One by one, 9 crystals of space group P-62m can be calculated with PBE in GPAW 26.7.0. The question is which of them has a minimum direct gap of 2.773 eV, within 0.070 eV.

Earlier calculations give the mean nearest-neighbour distance of each candidate, as listed below.

```
candidate   mean nearest-neighbour distance (Å)
Ba2NaLiBi2                                 3.35
LiO                                        1.79
NaO                                        1.96
NaSrP                                      3.02
Na2WSe4                                    2.67
Mg4PI5                                     2.69
Ba2NaLiP2                                  3.04
Ba2NaLiAs2                                 3.12
Ba2NaLiSb2                                 3.29
```

The search is guided by earlier results for crystals of space group P-62m, in which a larger mean nearest-neighbour distance usually came with a smaller minimum direct gap.

For Ba2NaLiSb2, the first candidate, the result is 0.736 eV. The result lies below the target. We move to a crystal with a smaller mean nearest-neighbour distance, NaO (1.96 Å), and get 2.259 eV. Since the result is too low, the search turns to LiO, whose mean nearest-neighbour distance is smaller at 1.79 Å. Its result is 2.805 eV. This crystal meets the target, and the search stops here.